# On the pressure required for a given c-axis lattice thermal conductivity at 300 K of MgAl2C2 (P-3m1)

The task is to find the pressure at which the c-axis lattice thermal conductivity at 300 K of MgAl2C2 (P-3m1) reaches 17.56 W/(m K), within 0.30 W/(m K). This is answered by calculations with PET-OMat-S in UPET 0.3.1. The settings for which runs can be made are limited to 0, 2, 4 and 8 GPa. Values between or beyond these cannot be calculated.

Starting at 0 GPa, the calculation gives 14.24 W/(m K). The first run, at the extreme setting, gave a value that was too low, which leaves only one direction open. The run at 4 GPa comes next and yields 17.50 W/(m K). The result agrees with the target of 17.56 W/(m K) within the tolerance, so the search is complete after two runs.